Tuning the maximum zone-centre phonon frequency without LO shift of Si (diamond) by biaxial strain in the (111) plane

For Si (diamond), the biaxial strain in the (111) plane is varied until the maximum zone-centre phonon frequency without LO shift comes within 1.00 cm⁻¹ of 481.11 cm⁻¹, with each setting calculated in LAMMPS at the spline MEAM level. No setting other than 0, +1.5, +3 and +4.5 % can be used in a run.

The initial setting is +3 %, for which the calculation gives 472.92 cm⁻¹. As the value falls short of the target and the direction of change is not yet known, a further run at +1.5 % is carried out. It yields 481.77 cm⁻¹. With this result inside the tolerance, the search is complete after two runs.